The question is which of 11 crystals of space group R3 has a density of states near the Fermi level of 0.460 states/eV per atom, within 0.020 states/eV per atom. We calculate the density of states near the Fermi level with LDA in GPAW, one candidate at a time. The crystal structures were relaxed beforehand with PBEsol, a different method from the one used for these values.

To guide the choice, the table gives the mean atomic mass of every candidate, which we already have.

```
candidate   mean atomic mass (u)
ZnCdW2O6                   64.15
NiPd3Si4                   61.29
Pt3RuSi3Ge                105.40
Co3PdSi4                   49.44
Fe2RuBiO6                  51.77
Cr2GaCuSe6                 71.11
Mn3FeSi4                   41.62
TiFe2BiO6                  46.45
LiCuIr2O6                  55.09
LiAuIr2O6                  68.43
LiAgIr2O6                  59.52
```

We let earlier results guide the search. For crystals of space group R3, those with a higher mean atomic mass have mostly shown a lower density of states near the Fermi level. Our first calculation was for LiCuIr2O6. Its density of states near the Fermi level is 0.557 states/eV per atom. The result is above the target, which points to a crystal with a higher mean atomic mass. Next is ZnCdW2O6 (64.15 u), giving 0.449 states/eV per atom. This is within the tolerance, so this crystal is the one sought.